The question here is at which pressure the lattice parameter a of LiBiO3 (R-3c) reaches 5.295 Å, within 0.004 Å. It is answered with r2SCAN calculations in VASP. Calculations for this entry are available only at 0, 2.5, 5 and 7.5 GPa.

Starting at 5 GPa, the calculation gives 5.318 Å.

So far the result is too high. It is known that pressure usually shortens the lattice parameters, so 7.5 GPa is the natural next step, and it gives 5.294 Å. The value is close enough to the target of 5.295 Å, which ends the search after two runs.